**Which pressure yields the wanted maximum zone-centre phonon frequency without LO shift in LuYAl2O6 (I-42m)**

Which pressure gives LuYAl2O6 (I-42m) a maximum zone-centre phonon frequency without LO shift of 831 cm⁻¹? A deviation of up to 5 cm⁻¹ is accepted. The maximum zone-centre phonon frequency without LO shift is calculated with PET-OMat-S in UPET 0.3.1. Calculations can be done for 0, 5, 10, 15 and 20 GPa and for no other setting.

Start at 0 GPa. This gives 782 cm⁻¹.

The value from the first run is too low. That run used an extreme setting, so every remaining setting lies on one side. We try 5 GPa next and get 807 cm⁻¹.

Assuming a straight line through the last two runs, the target falls at about 9.8 GPa. The nearest setting, 10 GPa, gives 831 cm⁻¹.

Close enough to the target of 831 cm⁻¹. The search ends after three runs.